Here's a search through 11 crystals that contain sodium for a bulk modulus of 50.0 GPa (tolerance 4.0 GPa). Each bulk modulus is a SevenNet-0 calculation in SevenNet 0.13.0, done one candidate at a time. For each candidate, the mean nearest-neighbour distance is already available from earlier calculations:

```
candidate   structure  mean nearest-neighbour distance (Å)
NaMn2HO5           Cm                                1.759
NaInO          P4/mmm                                2.330
Na2NbSbO6       Fm-3m                                2.155
Na2V3MnO8          R3                                1.960
NaLiSc2O4        C2/m                                2.178
NaLiZn3Te4      P-43m                                2.727
Na6BiAs         P-6m2                                3.044
NaLaSn2O6      P4/mmm                                2.197
NaCrTe2          R-3m                                2.900
NaAg4P2          R-3m                                2.673
Na2Ag2TeSe       P4mm                                2.923
```

Among crystals that contain sodium, the earlier data show mean nearest-neighbour distance and bulk modulus mostly moving in opposite directions: a larger mean nearest-neighbour distance usually means a lower bulk modulus. The choice of candidates follows that.

1. Na2Ag2TeSe comes first, at 28.6 GPa.
2. That's below the target. Next is NaLiZn3Te4, whose mean nearest-neighbour distance is smaller at 2.727 Å, and it gives 30.8 GPa.
3. Too low means going to a smaller mean nearest-neighbour distance. For NaAg4P2 (mean nearest-neighbour distance 2.673 Å) the result is 51.5 GPa.

NaAg4P2 meets the target with 51.5 GPa, against 50.0 GPa, after three runs.